To find the crystal among 11 crystals of space group R-3m that contain bromine whose density is 5.6 g/cm³, within 0.1 g/cm³, the candidates were calculated one by one with UPET at the PET-MAD-S 1.6 level.

The table below lists the known mean atomic mass of all the candidates.

| candidate | mean atomic mass (u) |
|---|---|
| Cs2Cd2Br3Cl3 | 83.7 |
| Sr2AsBr | 82.5 |
| In4Br7 | 92.6 |
| Tl2BrCl | 131.0 |
| Li4BrN | 20.3 |
| Na2BrF | 36.2 |
| Al4Br7 | 60.7 |
| Ga4Br7 | 76.2 |
| Ga2SbBr | 85.3 |
| Cs2SnBr3Cl3 | 81.2 |
| Ag4AsBr | 97.7 |

The choice of candidates was guided by earlier results for crystals of space group R-3m that contain bromine, which show that those with a higher mean atomic mass mostly have a higher density as well. I started with Na2BrF, and its density comes out as 3.2 g/cm³. The value is below the target, so the search moves to a candidate with a higher mean atomic mass. This is Ga2SbBr, whose mean atomic mass is 85.3 u, and it gives 5.6 g/cm³. This value is sufficiently close to the target, so this crystal is the one the search was aiming for.